## Searching crystals of space group Pm for a wanted bulk modulus

Which of these 16 crystals of space group Pm has a bulk modulus of 97 GPa, within 7 GPa? I calculated the bulk modulus one candidate at a time with MACE-MPA-0 in MACE 0.3.16.

We already have the volume per atom for all candidates from earlier calculations:

```
candidate      volume per atom (Å³)
La2LuAlO6                      17.0
HfNb3Si3Ge                     16.1
NiPt7Si5Ge3                    15.5
Mg4CdPdAs4                     21.1
Pd2PtIrSi2Ge2                  15.6
K2Y2S3O                        24.3
MgIn2SnN4                      15.2
Al2GaInSb4                     31.4
Ta4CoNi3Si4                    13.3
In6As4PN                       26.3
Co6Ni2Si3Ge                    10.9
Si4Ge3Pb4C5                    18.4
Al5InP4N2                      17.7
Al2InBSb2AsP                   24.2
CoNi2AuGe4                     14.8
PtIrSi                         14.4
```

Guide for the choice: in earlier results for crystals of space group Pm, those with a larger volume per atom mostly have a lower bulk modulus.

The first run is for Co6Ni2Si3Ge: 216 GPa. Too high. Going to a larger volume per atom, I picked Mg4CdPdAs4 (21.1 Å³), which gives 56 GPa. A linear estimate from the two most recent results suggests a volume per atom of approximately 18.5 Å³. The nearest remaining candidate is Si4Ge3Pb4C5, with 18.4 Å³, which yields 63 GPa. That's too low, so next is a crystal with a smaller volume per atom: NiPt7Si5Ge3, at 15.5 Å³. It gives 170 GPa. The last two results, joined by a straight line, point to a volume per atom of about 17.5 Å³. Among the candidates left, Al5InP4N2 is nearest, with 17.7 Å³, and gives 98 GPa. This crystal fits the target of 97 GPa. The search ends here.